Finding the biaxial strain in the (10-10) plane that gives AlN (wurtzite) a desired maximum zone-centre phonon frequency without LO shift

Here the question is at which biaxial strain in the (10-10) plane the maximum zone-centre phonon frequency without LO shift of AlN (wurtzite) comes to 776.38 cm⁻¹ (within 1.00 cm⁻¹). Calculations with r2SCAN+D3(BJ) in the unnamed code provide the answer. Runs are available at -2.4, -1.6, -0.8 and 0 % and at no other settings.

At -1.6 %, the starting point, the result is 766.70 cm⁻¹.
The value lies below the target. With only one point we cannot tell the direction, so we tried -0.8 % next and obtained 757.05 cm⁻¹.
From a straight line through the last pair of results, the target should be reached near -2.40 %. The nearest setting available to us is -2.4 %, and it yields 775.99 cm⁻¹.
The value 775.99 cm⁻¹ at -2.4 % is close enough to 776.38 cm⁻¹, which completes the search in three runs.